We determine the biaxial strain in the (001) plane for which the strain normal to the plane of VRuO4 (Cmmm) equals -0.97 % within 0.10 %, and we do so by running PBEsol calculations in VASP. Our runs are limited to the settings -1, -0.5, +0.5 and +1 %.

At +0.5 %, our first run yields -0.49 %.

So far the result is too high. We know that a crystal that is stretched in a plane usually gets thinner across it. This points to +1 %, which yields -0.93 %.

This meets the target of -0.97 % within the tolerance, and the search finishes after two runs.